We want the strain along [100] under uniaxial stress at which Si7Ge3 (Cm) has a volume per atom of 21.499 Å³, to within 0.030 Å³. The runs below use PBE in GPAW. Keep in mind that the calculations are available at -1.2, 0, +1.2 and +2.4 % and at no other settings.

We start at -1.2 %. This gives 21.267 Å³. The current value is too low, and stretching a crystal usually gives it more volume. This points to 0 % as the next setting. The run gives 21.433 Å³.

Right direction, not far enough. At +2.4 %, further along, we get 21.754 Å³. With the target bracketed by 0 % and +2.4 %, we choose +1.2 % in between. This gives 21.592 Å³. The search ends without a match. Settings 0 % and +1.2 % are adjacent and bracket the target of 21.499 Å³, yet both miss the tolerance. Of the two, 0 % comes closest with 21.433 Å³. Interpolating linearly between them puts the target at roughly +0.5 %.